## Locating a required band gap among crystals of space group I-4m2

Calculations with G0W0@r2SCAN in VASP are used to find which of 10 crystals of space group I-4m2 has a band gap of 1.4 eV to within 0.2 eV, treating one candidate at a time. Structural relaxation had been performed separately, with HSE06, before the values reported here were computed.

The candidates are listed below together with their mean atomic mass, which is known in advance.

```
candidate   mean atomic mass (u)
Al2CuAsSe2                 58.40
GaInAsP                    72.61
Al2CuAsS2                  42.76
HfTiO4                     48.39
SiGeSn2O8                  38.84
ZrTiO4                     33.85
Al2CuAsTe2                 74.61
TiSnO4                     38.43
Zr2SiGeO8                  34.26
ZrSiGeSnO8                 36.55
```

For crystals of space group I-4m2, the band gap is mostly smaller where the mean atomic mass is higher, according to earlier results. This relation informs the selection. Beginning with Al2CuAsS2, the calculation yields a band gap of 1.7 eV. This is above the target, so a crystal with a higher mean atomic mass is taken next. The choice is HfTiO4, whose mean atomic mass is 48.39 u, and it gives 4.0 eV. With HfTiO4, the search moved away from the target rather than toward it, in contradiction to the rule of thumb. Evidently more than the mean atomic mass is involved. The search is carried on from here. Because the result lies above the target, the choice falls on a crystal with a higher mean atomic mass, namely GaInAsP (72.61 u). The calculated value is 1.0 eV. Since the value falls short of the target, the next candidate should have a lower mean atomic mass. The calculation for Al2CuAsSe2, whose mean atomic mass is 58.40 u, gives 1.5 eV. This satisfies the tolerance, so the crystal is the one sought. The search required four runs in total.